Search over pressure for CoPt2RuSi4 (Pm). Goal: lattice parameter c = 6.106 Å within 0.002 Å. Runs: r2SCAN, VASP. Runs are available only at 0, 1.5, 3, 4.5 and 6 GPa.

The first calculation, at 0 GPa, gives 6.130 Å.
Because pressure usually shortens the lattice parameters, a value that is too high calls for a step toward 1.5 GPa. Run at 1.5 GPa: 6.118 Å.
A line through the last two results gives about 3.0 GPa. Nearest setting is 3 GPa, result 6.107 Å.
This is within the tolerance around the target of 6.106 Å, so the search ends here after three runs.